### Value of the biaxial strain in the (001) plane for a chosen volume per atom in CoNiSiGe (P2_1)

Which biaxial strain in the (001) plane gives CoNiSiGe (P2_1) a volume per atom of 11.612 Å³, within 0.020 Å³? Runs with WC in SIESTA 5.4.2 settle the question. Calculations are available only at the following settings: -1.6, -0.8, 0, +0.8 and +1.6 %.

The search begins at −1.6 %, with a result of 11.434 Å³. Because stretching a crystal usually gives it more volume and the value so far is too low, −0.8 % is the setting to try next. It gives 11.516 Å³. A straight line through the two latest runs gives about +0.14 %. Rounded to the nearest setting, 0 %, the run yields 11.601 Å³. The target of 11.612 Å³ is thus met within the tolerance, and the search stops here.